## A hunt through crystals of space group P3m1 for a given minimum direct gap

There are 11 crystals of space group P3m1 to choose from. We want one with a minimum direct gap of 0.494 eV, give or take 0.060 eV. Each candidate is calculated in turn with LDA in Elk 10.4.9. The structures themselves were not relaxed here. That was done before, with PBE. Here are the candidates with their mean atomic mass, which is already known.

```
candidate   mean atomic mass (u)
InAlN2                        42
AlGa5P6                       47
ScAlGaN3                      31
MgZn2O3                       34
B2SbAs                        55
YInN2                         58
Mg2Zn2SeS3                    44
Al3SbAs2                      59
ZnCdTe2                      108
Al2AsP                        40
LaLuO3                        72
```

Among crystals of space group P3m1, a higher mean atomic mass mostly goes with a smaller minimum direct gap, according to earlier results. The search uses this to pick the next candidate.

1. We start with Mg2Zn2SeS3. The result is 1.532 eV.
2. The result is above the target. We turn to a crystal with a higher mean atomic mass: Al3SbAs2, at 59 u. Its result is 0.420 eV.
3. Draw a straight line through the last two points. It reaches the target at a mean atomic mass of roughly 58 u. YInN2, at 58 u, is the closest match left. It gives 0.780 eV.

So the search comes up empty. The wanted mean atomic mass should sit between 58 u and 59 u. That follows from the results so far and from the rule that guided the search. But none of the remaining candidates lies in that range. The closest was Al3SbAs2, with 0.420 eV.